The aim is to find the biaxial strain in the (110) plane at which the in-plane stress of Sr2RuS2O2 (I4/mmm) reaches −3.34 GPa, to within 0.30 GPa. The in-plane stress is calculated with PBEsol in VASP 6.6.1. Calculations are available only at the following settings: -1.5, -0.75, +0.75 and +1.5 %.

The first setting tried is +0.75 %, and the value there is 1.42 GPa.

It is known that more stretching needs more tensile stress. With the current value too high, the next run therefore uses −1.5 % and returns −3.22 GPa. As this falls within the tolerance, the search is complete.